Finding the biaxial strain in the (100) plane that gives Ge2Bi2Te5 (Cm) the wanted in-plane stress

The question for Ge2Bi2Te5 (Cm) is at which biaxial strain in the (100) plane its in-plane stress reaches −1.5 GPa, within 0.1 GPa. I am answering it with PET-OMat-S calculations in UPET. Runs are possible only at -2, -1, +1 and +2 %, so the answer has to come from these settings.

At −1 % I get −0.7 GPa. The value so far was too high. Since more stretching needs more tensile stress, I moved to −2 %, on the side this points to, and obtained −1.5 GPa. With that, the target of −1.5 GPa is met within the tolerance, after two runs in total.